Which of 13 crystals of space group P3m1 has a minimum direct gap of 4.5 eV, within 0.1 eV? The minimum direct gap is calculated with HSE06 in VASP, one candidate at a time.

The table below gives the known mean atomic mass of each candidate.

| candidate | mean atomic mass (u) |
|---|---|
| Mg5HgSe2S4 | 50.69 |
| ZnBePbSe3 | 86.42 |
| MgSnPbSe3 | 97.85 |
| Al2Ga4As3P3 | 54.21 |
| MgCd2Te3 | 105.32 |
| MgCdS2 | 50.21 |
| GaAlAs2 | 61.64 |
| Al5InP6 | 36.30 |
| GeSiC2 | 31.18 |
| MgS | 28.18 |
| MgZn2Te3 | 89.64 |
| MgZn2BeTe4 | 84.31 |
| AlInP2 | 50.94 |

Since earlier results for crystals of space group P3m1 show that those with a higher mean atomic mass mostly have a smaller minimum direct gap, the mean atomic mass of each candidate offered a guide to where its minimum direct gap would lie. Starting with AlInP2, the calculation gives 2.5 eV. This is too low, so a crystal with a lower mean atomic mass is next: MgS, whose mean atomic mass is 28.18 u. It gives 4.5 eV. This crystal is the one that was looked for, and the search ends after two runs.